# Search among crystals that contain magnesium for a given formation energy

Target: a formation energy of −0.886 eV/atom, within 0.050 eV/atom, among 15 crystals that contain magnesium. Each candidate is calculated in turn with PET-MAD-S 1.6 in UPET. The table lists the mean nearest-neighbour distance of the candidates, taken from earlier calculations.

```
candidate              mean nearest-neighbour distance (Å)
Li2MgGe2Sn (R3m)                                      2.67
Mg3ZnTe3Se (R3m)                                      2.66
LiMgSn (half-Heusler)                                 2.78
Mg5TeSe4 (I-4m2)                                      2.61
Mg3CdS4 (P3m1)                                        2.46
Mg5Cd3Se3S5 (Cm)                                      2.49
MgHg3S4 (Amm2)                                        2.51
Y2MgGe2 (P4/mbm)                                      2.76
Mg4Ag3Au (Im-3m)                                      2.85
MgCd2S3 (Pmn2_1)                                      2.49
Mg3Te2Se (C2/m)                                       2.85
CaYMg4 (P-6m2)                                        3.22
Mg14AlGa (P-6m2)                                      3.10
Mg3Zn4CdSe8 (P3m1)                                    2.49
MgHgS2 (P4/mmm)                                       2.69
```

Among crystals that contain magnesium, a larger mean nearest-neighbour distance has mostly gone with a higher formation energy in earlier results. The search uses this as a guide.

1. Mg3CdS4 comes first and gives −1.464 eV/atom.
2. To raise the result, MgHgS2 is chosen for its larger mean nearest-neighbour distance of 2.69 Å. It gives −0.852 eV/atom.

This is within tolerance of the target, −0.886 eV/atom, so this crystal is the one sought. The search took two runs.